This memo reports a search for the pressure at which Cd3TeC (Pmmm) has a mean nearest-neighbour distance of 2.426 Å, to within 0.002 Å. All runs use PBE in VASP 6.6.1. Only the following settings can be checked: 0, 1, 2 and 4 GPa.

Run 1 was made at 0 GPa and gave 2.451 Å.

So far the value is too high, and pressure usually brings the atoms closer together. On that basis 2 GPa is next. Outcome: 2.426 Å.

The result meets the target (2.426 Å) within tolerance. Search complete.